### Searching over shear strain between [1-100] and [11-20] for a target band gap in GaAgO2 (R-3m)

Here we search for one setting. What shear strain between [1-100] and [11-20] brings the band gap of GaAgO2 (R-3m) to 0.594 eV? We accept any result within 0.005 eV. The runs use VASP 6.6.1 with rMS-RPBEl. We can only run the calculation at a fixed set of settings. These are 0, +2.25, +4.5 and +6.75 %.

Run one, at 0 %, gives 0.621 eV.

We started at the extreme setting. The value was too high. So we can only move in one direction, and +4.5 % comes next. It gives 0.561 eV.

A linear estimate from the last two runs puts the target near +2.0 %. We take the closest setting we have, +2.25 %. The result is 0.591 eV.

This is close enough to the target of 0.594 eV. We stop here.